Calculations with HSEsol in VASP serve to find the thickness of a hydrogen-capped film with (110) faces that brings the ionisation energy of SiGe (zinc blende) to 4.95 eV, to within 0.03 eV. All structures were first relaxed with r2SCAN and then used for these calculations. Calculations are available only at 3.9, 5.9, 7.9 and 9.8 Å, so the answer must be chosen from these settings.

At 5.9 Å, the starting point, the result is 5.14 eV.

This is too high, and one run does not show which way to go, so a second run follows at 3.9 Å. It gives 5.46 eV.

Because the value moved the wrong way, the direction is reversed and 7.9 Å is tried, giving 5.00 eV.

Still short of the target, the search continues in the same direction at 9.8 Å, which yields 4.93 eV.

This agrees with the target of 4.95 eV within the tolerance, so the search ends after four runs.